# Worked exercise: setting the lattice parameter c of Hf2Ti3Mo3N8 (Pm) through the pressure

For Hf2Ti3Mo3N8 (Pm), the question was which pressure would bring the lattice parameter c to 8.83 Å, within 0.01 Å. Runs with PBE in Quantum ESPRESSO 7.5 were made to settle it. Calculations were limited to the settings 0, 5, 10 and 15 GPa.

At 0 GPa, the first calculation gave 9.05 Å. At this stage the value was too high. It is known that pressure usually shortens the lattice parameters. The search therefore continued with 10 GPa, and the result was 8.90 Å. From the last two runs, a linear estimate put the target at about 14.7 GPa. The nearest setting we could use was 15 GPa. It gave 8.83 Å. This fell within the tolerance, so the search was complete after three runs.